For GaAlN2 (R3m), the biaxial strain in the (0001) plane is sought at which the density equals 4.682 g/cm³ to within 0.010 g/cm³. The runs were made in VASP 6.6.1 with rev-vdW-DF2. For this question, results can be obtained at -1.6, -0.8, 0, +0.8 and +1.6 % only.

A first run was made at -0.8 %, giving 4.738 g/cm³. It is known that stretching a crystal usually lowers its density. As the current value is too high, +0.8 % is chosen for the next run, and a value of 4.617 g/cm³ is obtained. A linear estimate from the last two runs places the target near -0.06 %. The closest available setting is 0 %, where 4.677 g/cm³ was obtained. This agrees with the target of 4.682 g/cm³ within the tolerance. The search is therefore completed, after three runs.